**Exercise: choosing from crystals of four elements by mean nearest-neighbour distance**

The target was a mean nearest-neighbour distance of 2.56 Å, with a tolerance of 0.04 Å, and the candidates were 14 crystals of four elements. Each run used SevenNet-0+D3(BJ) in SevenNet 0.13.0 and covered a single candidate. We already had the mean atomic mass for all candidates, as shown in the table.

| candidate | structure | mean atomic mass (u) |
|---|---|---|
| La2AlGaO6 | R-3 | 47.1 |
| TiSiCO6 | P2 | 20.4 |
| AlGa4InAs6 | Cm | 72.5 |
| CdHg5Se5S | Pm | 128.5 |
| LaBiI2O2 | P4mm | 105.6 |
| ZnIn2Se2S2 | Cmm2 | 73.9 |
| SrGaGeH | P3m1 | 57.7 |
| Bi2Sb2Te5Se | R3m | 137.8 |
| K2GePbO4 | C2 | 52.8 |
| AlInCu2O4 | P-3m1 | 41.6 |
| Al3GaAs2P2 | Pm | 45.3 |
| ZrSnSe3S | Cm | 79.8 |
| WMo3Se2S6 | Imm2 | 68.5 |
| In2BiSbTe6 | R3m | 132.6 |

For crystals of four elements, earlier results indicated that a higher mean atomic mass mostly went with a larger mean nearest-neighbour distance. We used this to choose among the candidates.

1. The first candidate was WMo3Se2S6, whose mean nearest-neighbour distance came out as 2.43 Å.
2. The last value fell short of the target, so ZrSnSe3S, with its higher mean atomic mass of 79.8 u, was calculated next, giving 2.65 Å.
3. According to a straight line through the two latest points, the target corresponded to a mean atomic mass near 75.2 u. We chose ZnIn2Se2S2, whose mean atomic mass of 73.9 u came closest, and obtained 2.43 Å.

After three runs, the search was stopped. The results gathered and the guiding rule placed the mean atomic mass of the wanted crystal between 73.9 u and 79.8 u, but no remaining candidate had a value there. Of the crystals computed, ZrSnSe3S came closest, with 2.65 Å.